# Tuning the minimum direct gap of MgSiN2 (I-42d) through the thickness of a film with (110) faces

The task is to determine the thickness of a film with (110) faces that brings the minimum direct gap of MgSiN2 (I-42d) to 4.14 eV ± 0.03 eV, by calculations with HSE06@PBE in GPAW. All structures had been relaxed with PBEsol before these calculations. Calculations are available only at 4.9, 6.5, 8.1 and 9.8 Å.

The first run, at 8.1 Å, gives 3.99 eV. The value is below the target, but the direction of change is not yet known. At 4.9 Å, a second run gives 3.50 eV. Since the value moved away from the target, the direction is reversed. At 9.8 Å the result is 4.14 eV. With the target at 4.14 eV, the result falls within the tolerance. The search therefore stops.